# Locating a prescribed reflectance at 589 nm among crystals of three elements

This section reports on a search among 13 crystals of three elements for one with a reflectance at 589 nm of 10.1 %, with a tolerance of 0.5 %. Each candidate is calculated in turn with HSE06 in VASP.

Earlier calculations provide the minimum direct gap for every candidate, as set out in the following table.

```
candidate         structure  minimum direct gap (eV)
Ca2GeO4              I4/mmm                      5.6
Ba2SnO4              I4/mmm                      4.8
MgGeP2                I-42d                      2.1
PbTiO3                 P4mm                      4.0
Mg3BN3               P4/mmm                      1.6
SiGeO4                  I-4                      6.9
SrSnO3                 Imma                      3.6
HfGeO3     cubic perovskite                      2.9
Li3NbO4               I-43m                      5.7
SiGe6O8               F-43m                      3.7
GeCO4                   I-4                      7.5
BaTiO3                 P4mm                      3.8
AlCuO2             P6_3/mmc                      4.0
```

The choice among the candidates draws on earlier results for crystals of three elements, in which those with a larger minimum direct gap mostly have a lower reflectance at 589 nm.

1. The first candidate is BaTiO3, whose reflectance at 589 nm comes out as 14.3 %.
2. The last result is too high, so a crystal with a larger minimum direct gap was taken next: Ba2SnO4, with a minimum direct gap of 4.8 eV. It gave 10.0 %.

As this agrees with the target of 10.1 %, the crystal in question is the one sought, found after two runs.